### Selecting from crystals of space group R3m that contain copper by minimum optical phonon frequency

Among 14 crystals of space group R3m that contain copper, the aim is to find a crystal with a minimum optical phonon frequency of 76 cm⁻¹, within 2 cm⁻¹. Each candidate is calculated in turn, using PET-OMat-S in UPET. The following table gives the bulk modulus of the candidates, taken from calculations made earlier.

```
candidate	bulk modulus (GPa)
MgCu4SeS4	71.7
MnCuTeSe	64.5
Cu5SeS4	80.9
CuGeTeS	66.8
AlNiCu3	140.8
CuGeAsSe	60.5
InCuSe2	49.6
Cu5Se2S3	78.9
Al2CuAg	101.5
NiCuRu2	211.3
Mn2CoCuSb2	93.6
Ti3Cu7Mo3	159.5
CdCuS2	62.0
Al2NiCu4Ag	132.8
```

Since, among crystals of space group R3m that contain copper, the minimum optical phonon frequency has mostly been higher where the bulk modulus is higher, the workflow takes this into account when choosing the next candidate. The first calculation, for Al2CuAg, yields 68 cm⁻¹. The result falls short of the target, so the search moves to Al2NiCu4Ag, whose bulk modulus of 132.8 GPa is higher. It gives 68 cm⁻¹. With the last result too low, Ti3Cu7Mo3 is chosen next for its higher bulk modulus of 159.5 GPa. Its calculation gives 84 cm⁻¹. Following a straight line through the previous two results, the target should lie at a bulk modulus near 146.2 GPa. Of the crystals not yet calculated, AlNiCu3 (140.8 GPa) is closest, giving 76 cm⁻¹. This crystal satisfies the target within the tolerance, which ends the search after four runs.